The question here is at which biaxial strain in the (001) plane the density of AlCuBrN (I2_12_12_1) reaches 4.733 g/cm³, within 0.009 g/cm³. Calculations with PET-MAD-S 1.6 in UPET answer it. Since the calculations can only be done at -1.6, -0.8, 0, +0.8 and +1.6 %, the question really comes down to which of these settings gets closest.

Starting at 0 %, the value is 4.691 g/cm³. The current result is too low, and stretching a crystal usually lowers its density. Putting those two together, the next setting to try was -1.6 %. It gave 4.779 g/cm³. A linear estimate from the last two runs suggests -0.76 %. I ran the nearest available setting, -0.8 %, and got 4.734 g/cm³. Since this is within the tolerance, the search is finished, with three runs in total.